Target: a formation energy of -0.39 eV/atom, within 0.08 eV/atom, among 15 crystals that contain lead. Candidates are computed one by one using r2SCAN in VASP. Each candidate with its known mean atomic mass:

| candidate | mean atomic mass (u) |
|---|---|
| Cs2SnPbCl6 (Fm-3m) | 80.44 |
| ZnBePb2As4 (Ama2) | 98.56 |
| CsKPbH6O6 (R3) | 32.08 |
| CuPb3Te2Se2 (Pm) | 137.29 |
| In2Pb3O6 (I4/mmm) | 86.11 |
| La2SnPbO6 (P4/mmm) | 69.97 |
| HgPbTeSe (P3m1) | 153.59 |
| SiSn2Pb5 (P3m1) | 162.69 |
| PbSbS2Br (C2/m) | 94.60 |
| La2Cu2SnPb (P-6m2) | 121.80 |
| TaPb2BiO6 (P4/mmm) | 90.03 |
| Ca2PbO4 (I4/mmm) | 50.19 |
| Nb6InPb (Pm-3) | 109.93 |
| GePb3S4 (P4/mmm) | 102.81 |
| Li2CdPb (Heusler) | 83.37 |

Earlier results for crystals that contain lead show that those with a higher mean atomic mass mostly have a higher formation energy, which guides the choice.

The first candidate is HgPbTeSe, with a formation energy of -0.25 eV/atom. Above the target, hence CuPb3Te2Se2 next, whose mean atomic mass of 137.29 u is lower. Result: -0.37 eV/atom. That matches -0.39 eV/atom within tolerance, and this crystal is the one looked for, found after two runs.